The task is to find the share of Sc replaced by Ga at which ScAlN2 (R-3m) has a density of 5.41 g/cm³, allowing a deviation of 0.10 g/cm³. To do so, we perform calculations with PET-OMat-S in UPET 0.3.1. It should be kept in mind that runs are possible at 0, 33.3, 66.7 and 100 % and at no other settings.

We begin at 100 % and obtain 5.71 g/cm³.
Since the first run sat at the edge of the available settings and its value was too high, the remaining settings all lie on one side. Of these, 66.7 % is tried next and gives 5.14 g/cm³.
The search ends without a setting that meets the tolerance. The target of 5.41 g/cm³ lies between the results for 66.7 % and 100 %, which are neighbouring settings, but neither result is close enough. The closer of the two is 66.7 %, with 5.14 g/cm³. A straight line between the two results reaches the target at about 82 %.